### Selecting among crystals of space group P6_3mc by elastic constant C12

Which of 8 crystals of space group P6_3mc has an elastic constant C12 of 25.3 GPa, within 2.0 GPa? The elastic constant C12 is calculated with r2SCAN+D3(BJ) in VASP, one candidate at a time.

From earlier calculations, the candidates have the following mean nearest-neighbour distances:

<table>
<tr><th>candidate</th><th>mean nearest-neighbour distance (Å)</th></tr>
<tr><td>MoTeS</td><td>2.5187</td></tr>
<tr><td>In2TeSe</td><td>2.7416</td></tr>
<tr><td>Al2TeSe</td><td>2.5440</td></tr>
<tr><td>Ga2TeSe</td><td>2.4948</td></tr>
<tr><td>NiSe2</td><td>2.3738</td></tr>
<tr><td>ReTeS</td><td>2.4937</td></tr>
<tr><td>WTeS</td><td>2.5216</td></tr>
<tr><td>NiO2</td><td>1.8610</td></tr>
</table>

Earlier results for crystals of space group P6_3mc show that those with a larger mean nearest-neighbour distance mostly have a lower elastic constant C12. This guides the choice of the next candidate.

1. Starting with NiSe2, the elastic constant C12 comes out as 63.4 GPa.
2. The result is too high. With a larger mean nearest-neighbour distance of 2.7416 Å, In2TeSe is next and gives 18.9 GPa.
3. Below the target: the next choice is Al2TeSe, with a smaller mean nearest-neighbour distance of 2.5440 Å, giving 22.6 GPa.
4. A straight line through the last two points reaches the target at a mean nearest-neighbour distance near 2.3998 Å. Closest among the rest is ReTeS, with 2.4937 Å, giving 25.9 GPa.

The match is within the tolerance, so the search over crystals is complete.